The question is which pressure brings the heat capacity at 300 K of CsCl (CsCl type) to 25.14 J/(K·mol of atoms), within 0.06 J/(K·mol of atoms). Calculations with PET-OMAD-S in UPET 0.3.1 answer it. The set of possible settings is limited to 1.5, 3, 4.5 and 6 GPa.

At 1.5 GPa, the first result is 26.03 J/(K·mol of atoms). The first setting lay at the edge of the range. The resulting value was too high. The search could only continue in one direction. It continued with 3 GPa. The value there is 25.48 J/(K·mol of atoms).

A straight line through the last two results points to roughly 3.9 GPa. The next run uses 4.5 GPa, the nearest setting. It yields 25.14 J/(K·mol of atoms). The value falls inside the tolerance. The search took three runs in all.